Looking for a crystal with a chosen change in volume per atom among point defects in crystals that contain arsenic

The question here was which of the 10 point defects in crystals that contain arsenic reaches a change in volume per atom of 1.0 % to within 0.1 %. I used rSCAN in VASP and calculated the candidates one after the other.

For each candidate, the distance to the site's neighbours is known from earlier calculations, as shown in the following table.

| candidate | crystal structure | defect | mean distance to neighbours (Å) |
|---|---|---|---|
| AlGaIn2As4 | R3m | Ge-doped, cell of 32 atoms | 2.55 |
| AlTlAsP | P3m1 | 25% Sn | 2.82 |
| ZnSnAsP | Pmm2 | Cd-doped, cell of 32 atoms | 2.57 |
| LaNi2As2 | P4/nmm | 25% Si | 2.41 |
| K2SnAs2S6 | P-3 | 16.7% Cl | 2.89 |
| MoAs2 | C2/m | 25% Ta | 2.83 |
| RbZn4As3 | P4/mmm | 25% Ga | 2.57 |
| Ga4InAs3P2 | R3m | 16.7% Bi | 2.70 |
| Al4SbAs2P | Pmm2 | Se-doped, cell of 32 atoms | 2.56 |
| Zr2AlAsTe2 | P-4m2 | Ga-doped, cell of 24 atoms | 2.78 |

Among point defects in crystals that contain arsenic, a larger distance to the site's neighbours mostly goes with a larger change in volume per atom, according to earlier results. This helped me decide which candidate to try.

I began the search with Cd-doped ZnSnAsP and obtained 1.5 %.

To bring the result down, I went to Ge-doped AlGaIn2As4, which has a smaller distance to the site's neighbours (2.55 Å). Its result was 0.9 %.

So this is the crystal I was searching for, and I stopped at this point.